### On the share of Ge replaced by C required for a given volume per atom of SiGeO4 (C222_1)

The aim is to find the share of Ge replaced by C at which the volume per atom of SiGeO4 (C222_1) equals 11.80 Å³, within a tolerance of 0.20 Å³. The calculations use PBE in the unnamed code. The set of settings at which calculations were possible is limited to 0, 25, 50, 75 and 100 %.

A first run is made at 25 %, giving 14.02 Å³. Being too high, the first value calls for a second run, since the appropriate direction cannot be inferred from one result. At 50 %, the value is 12.38 Å³.

The direction was correct but the step too small. A further run at 75 % yields 11.69 Å³. The target is thus reached within the tolerance, and the search ends here.